**Tuning CdSe (zinc blende) to a set electron affinity through the thickness of a film with (110) faces**

Target: an electron affinity of 3.910 eV for CdSe (zinc blende), within 0.020 eV. The thickness of a film with (110) faces is varied. Runs use PBE in PySCF. Before these calculations, all structures had been relaxed with PBEsol. Runs are available only at 6.4, 8.6, 10.7 and 12.9 Å.

First run: 8.6 Å, giving 4.128 eV. The result is too high. One point does not give a direction. So the next run is at 10.7 Å, giving 4.224 eV. The last step went the wrong way. The next run is at 6.4 Å, on the other side. It gives 3.921 eV. This meets the target of 3.910 eV. No further runs.